The problem is to find the biaxial strain in its plane at which the film height of ZrSeS (single layer) reaches 3.08 Å, within 0.01 Å. Calculations with WC in Quantum ESPRESSO are used to answer it. Calculations are available only at the following settings: -1.5, 0, +1.5 and +3 %.

A first calculation at 0 % gives a value of 3.03 Å.

The value falls short of the target, but one run does not tell us which way to proceed. We therefore try -1.5 %, which gives 3.08 Å.

The result therefore meets the target within the tolerance. In total, two runs were needed.